**Search among films that contain titanium for a target ionisation energy**

A crystal with an ionisation energy of 5.839 eV, to within 0.100 eV, is to be found among 12 films that contain titanium. Each candidate is calculated in turn with WC in SIESTA. The crystal structures had been relaxed with PBEsol before these calculations. Listed below, for each candidate, is the band gap as obtained in earlier calculations.

```
candidate     crystal structure                    film  band gap (eV)
TiGeO4(010)                Cmmm                  12.9 Å          1.295
Ti2N2O(010)              Cmc2_1                   9.0 Å          2.156
TiPdSi(110)        half-Heusler                  10.3 Å          0.165
TiRhAs(110)                   –  8 Å, As at the surface          0.167
HfTiO4(001)                P2/c                   5.1 Å          2.870
Sr2TiO4(001)             I4/mmm                  12.5 Å          1.974
TiO2(001)              I4_1/amd                  12.0 Å          1.341
TiPdSi2(010)             Pmc2_1                   4.8 Å          0.191
TiCrO4(100)              Pmn2_1                   4.4 Å          0.445
TiCu4S4(001)              I-42m                  15.7 Å          0.973
TiZnO3(0001)                R-3                   4.6 Å          2.870
ZrTiO4(010)                  Pc                   5.0 Å          3.253
```

The choice was guided by earlier results for films that contain titanium, in which the ionisation energy is mostly higher where the band gap is larger. The calculation for the first candidate, Sr2TiO4(001), yields 3.589 eV. Since the value is too low, a candidate with a larger band gap is chosen. HfTiO4(001) (2.870 eV) gives 5.888 eV. The target of 5.839 eV is matched within the tolerance by this crystal, and the search was closed after two runs.